I look for a volume per atom of 14.4 Å³, within 0.7 Å³, among 9 crystals of space group Fm-3m. The calculations are done with LAK in VASP, one crystal at a time. What I have to start with is the mean atomic mass of each candidate, listed below.

<table>
<tr><th>candidate</th><th>mean atomic mass (u)</th></tr>
<tr><td>RbK2BiCl6</td><td>58.5</td></tr>
<tr><td>K2TaNbO6</td><td>44.8</td></tr>
<tr><td>Cs2NaYCl6</td><td>59.0</td></tr>
<tr><td>Ti6AlTlN2</td><td>54.7</td></tr>
<tr><td>Li2TaNbO6</td><td>38.4</td></tr>
<tr><td>Ba2TiPbO6</td><td>62.6</td></tr>
<tr><td>Na2TaNbO6</td><td>41.6</td></tr>
<tr><td>Sr2ZrTiO6</td><td>41.0</td></tr>
<tr><td>SrCaRu2O6</td><td>42.6</td></tr>
</table>

Earlier results tell me that, for crystals of space group Fm-3m, the volume per atom mostly follows the mean atomic mass. This guides which candidate I try next.

The first candidate is Cs2NaYCl6. It gives 30.5 Å³. That is too high, so I turn to a crystal with a lower mean atomic mass: SrCaRu2O6, at 42.6 u. It gives 12.5 Å³. From a linear estimate based on the last two results, the target should lie near a mean atomic mass of 44.3 u. The closest remaining candidate is K2TaNbO6 (44.8 u). It gives 13.0 Å³. The result is too low. The next candidate should have a higher mean atomic mass, so I take Ti6AlTlN2, with 54.7 u, and obtain 14.8 Å³. This is near enough to 14.4 Å³, and I take this crystal as the one sought.